This search asks which of 11 films that contain tantalum has an ionisation energy of 7.274 eV to within 0.100 eV. Candidates are calculated one by one with HSE06@PBE, using GPAW. We took the structures as relaxed with PBEsol and did not relax them again.

The band gap of each candidate is known from previous calculations and is given in the table.

```
candidate	crystal structure	film	band gap (eV)
TaAgS3(001)	Pnma	12.3 Å	1.43
LaTaO4(100)	I-4m2	4.0 Å	5.78
TaNO(010)	P2_1/c	7.5 Å	1.72
TaAlO4(010)	C2/c	15.0 Å	5.04
Ta2O5(100)	Pmmn	5.8 Å	4.24
Li4TaAlO6(010)	Amm2	10.3 Å	5.23
LaTaSi2O8(100)	I-4m2	10.3 Å	4.94
Ba2LaTaO6(010)	C2/m	6.1 Å	3.70
MgTaNbO6(100)	P-42_1m	9.5 Å	4.87
Ta3N5(001)	–	10 Å, Ta at the surface	2.38
Ta3P3S2O13(100)	–	10 Å, S at the surface	2.82
```

In earlier results for films that contain tantalum, a larger band gap usually came with a higher ionisation energy. The search makes use of this. First we calculate Ta3N5(001) and obtain 5.380 eV. Too low, so we pick a larger band gap. For MgTaNbO6(100), with 4.87 eV, we get 9.216 eV. A linear estimate from the last two results places the target near a band gap of 3.61 eV. The closest remaining candidate is Ba2LaTaO6(010), with 3.70 eV. It gives 5.697 eV. A straight line through the last two results puts the target at a band gap of about 4.22 eV. Of the crystals left, Ta2O5(100) comes nearest, at 4.24 eV, and gives 7.302 eV. This crystal meets the target of 7.274 eV, so the search stops after four runs.